Here's the question. At what strain along [010] under uniaxial stress does the uniaxial stress of Mn2CuBiSe4 (Cm) reach 0.66 GPa, within 0.08 GPa? We answer it with PBEsol calculations in GPAW 26.7.0. Runs are possible at -2, -1, +1 and +2 %. That's the full list.

We start at +2 %. That gives 0.83 GPa. Our value is too high. Because more stretching needs more tensile stress, the next step is -1 %. It gives -0.43 GPa. We know it's between -1 % and +2 %. Try +1 %. That gives 0.43 GPa. Look at +1 % and +2 %. They are next to each other, and 0.66 GPa lies between their results. But neither is within the tolerance. +2 % is closer, with 0.83 GPa. If we join the two results with a straight line, we reach 0.66 GPa at roughly +1.6 %.

Let's put all the runs in one table, first to last.

| strain (%) | uniaxial stress (GPa) |
|---|---|
| 2 | 0.83 |
| -1 | -0.43 |
| 1 | 0.43 |